CuRhO2 (R-3m): finding the share of Rh replaced by In that gives a chosen bulk modulus

For CuRhO2 (R-3m), the bulk modulus depends on the share of Rh replaced by In. Runs with PET-OMAD-S in UPET are used to find where it equals 160.0 GPa, within 2.0 GPa. The settings open to calculation are 0, 33.3, 66.7 and 100 %.

We begin at 66.7 %. The result is 142.2 GPa. The value falls short of the target. To learn the direction, we try 0 %, which gives 178.4 GPa. A linear estimate from the last two runs puts the target near 34 %. We run at 33.3 %, the closest available setting, and obtain 159.4 GPa. This value is close enough to the target of 160.0 GPa. No further run is needed.